Among 10 crystals that contain strontium, one with a formation energy of -0.4749 eV/atom, to within 0.1000 eV/atom, is sought. Each candidate is calculated in turn with PBE in SIESTA. The following values of volume per atom come from earlier calculations on the candidates.

| candidate | structure | volume per atom (Å³) |
|---|---|---|
| BaSrBi6 | P4/mmm | 33.8 |
| SrCl2 | fluorite | 29.5 |
| SrMgCuAs2 | P3m1 | 23.3 |
| Sr2ZrRuO6 | P4/mbm | 13.3 |
| SrTiO3 | I4/mcm | 12.2 |
| SrCaTiRuO6 | Pmmm | 12.0 |
| SrRh2 | cubic Laves | 19.5 |
| Sr2TaSnO6 | P4/mmm | 14.4 |
| BaSrBiSb5 | P4/mmm | 31.2 |
| SrCaTi2O6 | Fm-3m | 12.0 |

Earlier data on crystals that contain strontium show that the formation energy is mostly higher where the volume per atom is larger. This holds for crystals that contain strontium and directs the search.

Sr2TaSnO6 comes first and gives a formation energy of -2.5562 eV/atom. The result falls short of the target. SrCl2, whose volume per atom is larger at 29.5 Å³, follows and gives -2.6883 eV/atom. SrCl2 goes against the rule of thumb and moves away from the target. Other factors than the volume per atom play a part, and the search goes on. With the value too low, the next candidate is BaSrBi6, with a larger volume per atom (33.8 Å³). It yields -0.5291 eV/atom. The crystal matches the target of -0.4749 eV/atom. The search ends after three runs.